We seek the pressure that brings the maximum zone-centre phonon frequency without LO shift of CaTiO3 (cubic perovskite) to 562.6 cm⁻¹, within 2.0 cm⁻¹, using PBE calculations in CP2K. Restriction: the setting is limited to 0, 1.5, 3 and 6 GPa.

First run, at 3 GPa: 572.3 cm⁻¹. Since the value is too high and one run cannot show the direction, the next run is at 1.5 GPa. It gives 562.2 cm⁻¹. The target is 562.6 cm⁻¹, and this result is within the tolerance. Total: two runs.